The film height of WMoO6 (single layer) as a function of biaxial strain in its plane

This search seeks the biaxial strain in its plane for which WMoO6 (single layer) has a film height of 6.493 Å, with a tolerance of 0.009 Å. Each run is a PET-MAD-S 1.6 calculation performed in UPET. Calculations are available only at the following settings: -1.6, -0.8, 0, +0.8 and +1.6 %.

At 0 %, the initial calculation yields 6.386 Å. The result lies below the target. To establish which way to proceed, the calculation is repeated at +1.6 %, with the result 6.302 Å.

A linear estimate from the two latest runs gives approximately -2.04 %. The nearest available setting is -1.6 %, where the result is 6.489 Å. This agrees with the target of 6.493 Å within the tolerance, and the search ends after three runs.